Among 10 crystals of space group I-4, a crystal with a density of 5.71 g/cm³, within 0.10 g/cm³, was sought. The density was calculated for one candidate at a time with SevenNet-l3i5 in SevenNet. The mean atomic mass of each candidate, known beforehand, is listed below.

\begin{tabular}{lr}
\hline
candidate & mean atomic mass (u) \\
\hline
Na2AlBSe4 & 49.96 \\
GaInCu2Te4 & 102.75 \\
ZnSO4 & 26.91 \\
ZnCu2GeSe4 & 72.62 \\
Mg4ScNbO8 & 25.93 \\
Zr2SiGeO8 & 34.26 \\
LiSiBSe4 & 51.67 \\
Ag2SnPbSe4 & 107.19 \\
HfAg2PbSe4 & 114.66 \\
Sc2CdS4 & 47.22 \\
\hline
\end{tabular}

The choice of candidates relied on earlier results for crystals of space group I-4, in which the density is mostly higher where the mean atomic mass is higher.

The search starts with Sc2CdS4, which gives 2.79 g/cm³.

This is below the target, so a crystal with a higher mean atomic mass was chosen next: Ag2SnPbSe4, whose mean atomic mass is 107.19 u. It gives 5.66 g/cm³.

The result matches the target of 5.71 g/cm³ within the tolerance, so this is the crystal sought.